### Finding the biaxial strain in the (0001) plane at which AlGaCu2O4 (P-3m1) reaches a target minimum direct gap

At which biaxial strain in the (0001) plane does the minimum direct gap of AlGaCu2O4 (P-3m1) come to 2.11 eV, within 0.01 eV? This was determined from revTPSS calculations in VASP 6.6.1. Only the settings -0.8, 0, +0.8 and +1.6 % are accessible in the present set of runs.

Our initial setting of 0 % gives 2.09 eV. To establish a direction after this too-low value, we calculated at -0.8 %, obtaining 2.11 eV. The result agrees with the target of 2.11 eV within the tolerance, so the search stopped here.